We search for the biaxial strain in the (001) plane that sets the maximum zone-centre phonon frequency without LO shift of BaSn2PbO6 (Amm2) to 659.29 cm⁻¹ within 3.00 cm⁻¹. Each run uses PBEsol in the unnamed plane-wave code. Calculations are available only at -1, -0.5, 0, +0.5 and +1 %.

We begin with 0 %, which gives 690.41 cm⁻¹.

This value is too high. One run does not show the direction, so we try +0.5 %. It gives 674.05 cm⁻¹.

A straight line through the last two runs reaches the target near +0.95 %. The nearest available setting is +1 %. It gives 657.97 cm⁻¹.

The search is complete after three runs, as this result lies within the tolerance.